# Films with (010) faces that contain arsenic screened for a given ionisation energy

Which of 14 films with (010) faces that contain arsenic has an ionisation energy of 5.230 eV, within 0.020 eV? Candidates were calculated one at a time with LDA in GPAW. For each candidate the band gap was known from earlier calculations, as listed in the following table.

```
candidate         crystal structure    film  band gap (eV)
Ga2InAs3(010)                  Imm2  18.3 Å            0.6
GaIn2AsP2(010)                 Imm2   6.1 Å            0.4
Al3Sb2As(010)                  Imm2  19.0 Å            0.6
In3As2P(010)                   Imm2  12.7 Å            0.7
BaZn2As2(010)                  Pnma   6.3 Å            0.5
Ga3AlAs4(010)                    Cm   7.9 Å            1.4
AlIn2As2P(010)                   Cm   6.2 Å            0.4
AlIn3As4(010)                    Cm   8.4 Å            1.1
AlGa4As5(010)                    Cm   8.0 Å            0.9
GaAlAs2(010)                     Cm  17.9 Å            1.2
Al2In2As3P(010)                  Cm  10.2 Å            0.8
Al3GaSbAs3(010)                  Cm   4.1 Å            1.6
AlGa2In2As5(010)                 Cm   4.1 Å            1.5
GaAl3As4(010)                    Cm   9.9 Å            1.4
```

Earlier results for films with (010) faces that contain arsenic showed that those with a larger band gap mostly had a higher ionisation energy. This guided the choice of candidates. In3As2P(010) came first and gave an ionisation energy of 5.091 eV. Too low, so the search moved to a larger band gap, choosing AlGa4As5(010) at 0.9 eV. It gave 5.243 eV. The crystal sought had been found, after two runs.